**Screening crystals that contain hafnium for a chosen band gap**

Among 11 crystals that contain hafnium, we look for a band gap of 0.874 eV within 0.040 eV. Candidates are run one after another, with PBE+rVV10L in VASP. Before the calculations, the structures were relaxed with PBE+D3(BJ). We already have the mean atomic mass for each crystal, listed below.

| candidate | mean atomic mass (u) |
|---|---|
| ZrHf2TiS8 (P2/m) | 62.71 |
| ZrHf4TeSe9 (P3m1) | 109.57 |
| Hf2TeSe2S (Pm) | 112.43 |
| HfTi2GeO8 (Pmm2) | 39.57 |
| ZrHfSe2S2 (P3m1) | 81.96 |
| HfPtTe4 (P2/m) | 147.33 |
| ZrHfS4 (C2/m) | 66.33 |
| HfSnS4 (P-3m1) | 70.91 |
| Hf3Sn3Te4Se2S6 (P3) | 97.35 |
| HfTaTe4 (P2/m) | 144.97 |
| HfSeS (P3m1) | 96.51 |

Earlier results for crystals that contain hafnium show that a higher mean atomic mass mostly goes with a smaller band gap. This guides the choice.

1. For Hf2TeSe2S, the first candidate, the band gap is 0.000 eV.
2. Too low. Next is HfSnS4, whose mean atomic mass is lower, at 70.91 u. The result is 0.893 eV.

That is the crystal we were after. The search ends.